# Picking one of the crystals that contain palladium by its density

Question: which of these 11 crystals that contain palladium reaches a density of 11.35 g/cm³, within 0.20 g/cm³? We answer it with OFR2 in VASP, one candidate per run.

The table below lists the known mean atomic mass of each candidate.

```
candidate	mean atomic mass (u)
ScPd2Sn (Heusler)	94.13
AuPdSn4 (P4/mmm)	129.71
Zr3Al3PdRh2 (P-62m)	74.10
FePd3 (P4/mmm)	93.78
Ti4PdPt3Ge4 (P-43m)	97.80
Pd3Ru (Cu3Au type)	105.08
PdPt (P4/mmm)	150.75
CoNiPdSi6 (P3m1)	43.62
InAuPd (half-Heusler)	139.40
PdPtSiGe (Pmn2_1)	100.55
InAu4Pd7 (P-43m)	137.30
```

Among crystals that contain palladium, the density is mostly higher where the mean atomic mass is higher. This is known from earlier results. We choose candidates with it in mind.

Candidate 1 is PdPt. We get a density of 16.89 g/cm³. Too high. We move to a lower mean atomic mass and choose FePd3, whose mean atomic mass is 93.78 u. The result is 11.07 g/cm³. A linear estimate from the last two results gives a mean atomic mass of about 96.52 u. Among the crystals left, Ti4PdPt3Ge4 is nearest, at 97.80 u. It gives 9.40 g/cm³. With Ti4PdPt3Ge4, we are further from the target than before. The rule of thumb is not exact, and the mean atomic mass is not the whole story. We continue. Since the result falls short of the target, AuPdSn4 follows, its mean atomic mass being higher at 129.71 u. The result is 9.17 g/cm³. Against the rule of thumb, AuPdSn4 moves us away from the target. The mean atomic mass is clearly not all that counts. The search continues. A higher mean atomic mass should raise the result. Candidate InAuPd (139.40 u) gives 11.36 g/cm³. This matches the target of 11.35 g/cm³. The search ends here.